### A crystal among crystals of space group P-6m2 with the target band gap

I went looking among 9 crystals of space group P-6m2 for one with a band gap of 4.939 eV (tolerance 0.100 eV), running VASP 6.6.1 with rSCAN on one candidate after another. The atomic positions and cells were taken from a prior r2SCAN+rVV10 relaxation.

These are the candidates, each with its known mean atomic mass:

| candidate | mean atomic mass (u) |
|---|---|
| AlBN2 | 16 |
| GaBAs2 | 58 |
| CdSnTe2 | 122 |
| InBN2 | 38 |
| CdSnS2 | 74 |
| BN | 12 |
| GaBP2 | 36 |
| GaBN2 | 27 |
| GaBSb2 | 81 |

The choice was guided by earlier results on crystals of space group P-6m2: those with a higher mean atomic mass mostly have a smaller band gap.

The first candidate was CdSnTe2. Its band gap is 0.000 eV. Too low. Next I took AlBN2, whose mean atomic mass is lower (16 u), and got 2.769 eV. That was too low. I tried BN next, with a mean atomic mass of 12 u, which is lower, and found 4.881 eV. So this is the crystal I was looking for, and I stopped after three runs.